Searching among crystals that contain bismuth for a chosen shear modulus

Which of 12 crystals that contain bismuth has a shear modulus of 32.9 GPa, within 2.0 GPa? We answer this by calculating candidates one by one with PET-OMat-S in UPET. The following table gives the volume per atom of the candidates, as found in earlier calculations.

```
candidate     structure  volume per atom (Å³)
ScTi2BiO6            R3                 11.96
TaNbBi2              Cm                 23.35
FeRhBiAs           P3m1                 18.71
AlIn3BiAs3         Amm2                 30.40
B8BiSb3As4        I-4m2                 16.44
Eu2MnCrBi4         Imm2                 28.98
Sr4Sn2BiSbP4       I4mm                 29.73
Be3BiN             Pmmm                 13.07
K2PbBi3            R-3m                 36.91
Sr2MnBiO6         Fm-3m                 13.82
AlFe2BiO6            R3                 11.44
MnRhBiAs           P3m1                 19.64
```

For crystals that contain bismuth, a larger volume per atom mostly goes with a lower shear modulus, as earlier results show. We use this to choose among the candidates.

For AlFe2BiO6, the first candidate, the result is 66.3 GPa.

The value lies above the target, so the next candidate should have a larger volume per atom. We choose TaNbBi2 (23.35 Å³) and obtain 31.6 GPa.

This is the crystal that was sought, so the search ends here.